Our question is simple to state: what strain along [001] under uniaxial stress brings the static permittivity of ScAlN2 (C2/m) to 37.18, to within 0.20? Calculations with PBEsol in the unnamed code will tell us. Runs are available at -3, -2, -1 and 0 % and at no other settings.

To begin, we try -2 %. The result is 37.59. That is too high. With one run we cannot yet tell which way to go, so we try -1 % next and get 38.56. Wrong way. The next run goes to the other side, at -3 %, and yields 37.19. We are now close enough to the target of 37.18, and the search is complete after three runs.